# Selecting from crystals that contain palladium by volume per atom

The question is which of 13 crystals that contain palladium reaches a volume per atom of 17.12 Å³, with a tolerance of 0.30 Å³. Candidates are calculated individually with PBEsol in the unnamed plane-wave code.

The mean atomic mass is already known for every candidate and is listed below.

| candidate | structure | mean atomic mass (u) |
|---|---|---|
| Mn4Fe3Pd3Pt2 | P2/m | 91.39 |
| PdIrGe2 | Pmc2_1 | 110.97 |
| Pd2Si | P-62m | 80.31 |
| InAu2PdSb | P3m1 | 147.39 |
| CuAg2Pd3Sn2 | Pmm2 | 104.50 |
| CuPd2Sb | P3m1 | 99.54 |
| Cu3Pd | Cu3Au type | 74.26 |
| HfPd6Si3Ge3 | P-6m2 | 86.09 |
| Pd2PtIrGe2 | P4/nmm | 124.23 |
| Au3Pd | Cu3Au type | 174.33 |
| CoAu2Pd3Sn2 | Pmm2 | 126.19 |
| BaPdSiGe2 | I4mm | 83.42 |
| AuPdSiSb | P3m1 | 113.31 |

The choice is guided by earlier results for crystals that contain palladium: a larger volume per atom is mostly found where the mean atomic mass is higher.

The search starts with Cu3Pd, which gives 12.20 Å³. Since the value is below the target, a crystal with a higher mean atomic mass is chosen next. This is CoAu2Pd3Sn2 (126.19 u), which gives 16.04 Å³. Fitting a straight line to the last two points gives a target mean atomic mass near 140.80 u. InAu2PdSb, with 147.39 u, is the nearest candidate left and gives 21.17 Å³. Result of the search: no match. To meet the target of 17.12 Å³, the wanted crystal should have a mean atomic mass between 126.19 u and 147.39 u, judging from the computed values and the rule used to choose candidates. No untried candidate lies in this range. The best result was 16.04 Å³, for CoAu2Pd3Sn2.